This search asks which of 11 crystals that contain tantalum reaches a formation energy of −0.898 eV/atom, within 0.100 eV/atom. The formation energy is computed for a single candidate at each step, with r2SCAN in VASP. The table below lists the mean nearest-neighbour distance for every candidate, taken from earlier calculations.

| candidate | mean nearest-neighbour distance (Å) |
|---|---|
| TaW3Si8 (Cmmm) | 2.6149 |
| TaFePb2O6 (Pmm2) | 2.0226 |
| TiTaNbN3 (C2/m) | 2.1441 |
| ScTaO4 (P-4m2) | 2.0172 |
| Ta3Si5C8 (P-4) | 1.9306 |
| Ta5WN3 (Cm) | 2.1259 |
| ZrTa2C3 (I4/mmm) | 2.2376 |
| TaNbW (Amm2) | 2.7930 |
| ScTaO4 (I-4m2) | 1.9939 |
| TaNb5As6 (P-6m2) | 2.6263 |
| Ta3Co2Cu (P4/mmm) | 2.6660 |

Among crystals that contain tantalum, a larger mean nearest-neighbour distance has mostly gone with a higher formation energy in earlier results, which helps us decide what to try.

1. For TaNb5As6, the first candidate, we obtain −0.767 eV/atom.
2. With the result above the target, the next choice is TaW3Si8, which has a smaller mean nearest-neighbour distance of 2.6149 Å. Its result is −0.319 eV/atom.
3. Against expectation, TaW3Si8 ends up further from the target. The mean nearest-neighbour distance is only part of the picture, and the search continues. Since the result is above the target, we pick a crystal with a smaller mean nearest-neighbour distance, namely ZrTa2C3 (2.2376 Å). It gives −0.841 eV/atom.

That lies close enough to −0.898 eV/atom, so this is the crystal the search was meant to find.